Using AM05 in Quantum ESPRESSO, I calculated the density of states near the Fermi level for one candidate at a time, to find which of 14 crystals that contain tantalum reaches 1.78 states/eV per atom within 0.04 states/eV per atom. The crystal structures had been relaxed beforehand with r2SCAN. Each candidate's mean atomic mass, known in advance, is given below:

```
candidate    structure  mean atomic mass (u)
TaVN2             Imm2                    65
Ti2Ta2NbC5         R3m                    61
TaNbRh6         P4/mmm                   111
Ba2TaBiO6       P4/mmm                    76
TaCo6Mo          P-6m2                    79
TaPt6Mo          P-6m2                   181
TiTaCN          P4/mmm                    64
TaAg3       Cu3Au type                   126
Ta3WSi2Ge2          Pm                   116
TaSi              Cmmm                   105
Ti2TaNbN4         Cmmm                    53
TaNbMo2P4         Amm2                    74
TaWC2             Pmm2                    97
TaWN2             Imm2                    98
```

Earlier results for crystals that contain tantalum show that those with a higher mean atomic mass mostly have a higher density of states near the Fermi level. I used this to guide the choice of candidates.

The first calculation, for TaWC2, gave 0.63 states/eV per atom. That is too low, so I took a crystal with a higher mean atomic mass next: TaAg3, with a mean atomic mass of 126 u. It gave 1.79 states/eV per atom. This is the crystal I was looking for, so the search ends here.